At which strain along [11-20] under uniaxial stress does the volume per atom of Bi2TeSe2 (R-3m) reach 30.067 Å³, within 0.010 Å³? Calculations with PBE+D3(BJ) in VASP answer this. Runs can only be done at -0.8, 0, +0.8 and +1.6 %. Nothing in between is available.

At 0 %, the first calculation yields 29.909 Å³. The value so far is too low. Since stretching a crystal usually gives it more volume, the next run moves to +0.8 %, which gives 29.996 Å³.

From a linear estimate through the last two points, the target lies near +1.45 %. The closest available setting, +1.6 %, yields 30.063 Å³. The target of 30.067 Å³ is met within the tolerance, and the search finishes after three runs.